This section determines the pressure at which the lattice parameter a of Ge2SeS (R-3m) equals 3.911 Å to within 0.002 Å, using PBE calculations in CP2K. Within the present scheme, calculations are possible exclusively at 0, 0.5, 1 and 2 GPa.

The initial run is made at 0 GPa and yields 3.932 Å.

The current value is too high. It is known that pressure usually shortens the lattice parameters. The search therefore moves to 0.5 GPa, which yields 3.921 Å.

A straight line through the last two runs reaches the target at about 0.95 GPa. The nearest available setting, 1 GPa, gives 3.911 Å.

Since this is within the tolerance, the search terminates here, having required three runs.